## Choice of a crystal among films with (11-20) faces by ionisation energy

An ionisation energy of 5.0 eV, within 0.1 eV, is the target for a search among 9 films with (11-20) faces. The calculations use LDA in SIESTA 5.4.2, one candidate after another. Before these calculations, the structures had been relaxed with PBE.

The following table lists the band gap for every candidate, taken from earlier calculations.

```
candidate	crystal structure	film	band gap (eV)
MgAl2N2(11-20)	R-3m	9.1 Å	0.823
AlGaInP3(11-20)	P3m1	8.0 Å	1.335
Zn2Hg3Te3Se2(11-20)	R3m	8.9 Å	1.104
Si5Sn(11-20)	P3m1	8.0 Å, H-capped	1.129
ZnTe(11-20)	wurtzite	4.3 Å	2.963
Si3C(11-20)	R3m	3.4 Å	0.753
Ge(11-20)	R-3	12.5 Å, H-capped	0.234
AlBN2(11-20)	R3m	7.2 Å	1.874
K4BeAsP(11-20)	R3m	8.5 Å	0.190
```

Earlier results for films with (11-20) faces show that those with a larger band gap mostly have a higher ionisation energy. This guides the choice among the candidates.

The calculation for ZnTe(11-20) comes first and yields 5.9 eV.

To lower the result, a crystal with a smaller band gap is taken: AlBN2(11-20) (1.874 eV). Its result is 5.1 eV.

The result lies within the tolerance, so this crystal is the one sought. The search took two runs.